Sought is the one among 9 crystals of three elements whose minimum direct gap equals 2.4 eV within 0.1 eV. Each candidate is calculated in turn with LDA using GPAW. All calculations use structures relaxed beforehand with HSE06.

Known values of mean atomic mass for all candidates:

```
candidate        mean atomic mass (u)
GaCuS2 (R-3m)                    49.3
SiPbO4 (I-4)                     49.9
AlSiP3 (Pnma)                    29.6
SrCN2 (R-3m)                     31.9
Ge2Bi2Te5 (Cm)                  133.5
Li9BiSb2 (Immm)                  42.9
NbTlO4 (P2/c)                    60.2
Mg2PN3 (Cmc2_1)                  20.3
NaBF4 (Cmcm)                     18.3
```

In earlier results for crystals of three elements, those with a higher mean atomic mass were mostly the ones with a smaller minimum direct gap. This is used to pick the next candidate.

First comes SrCN2, whose minimum direct gap comes out as 3.9 eV. With the value above the target, SiPbO4 is tried next for its higher mean atomic mass of 49.9 u. The result is 2.4 eV. With this crystal found, the search is complete after two runs.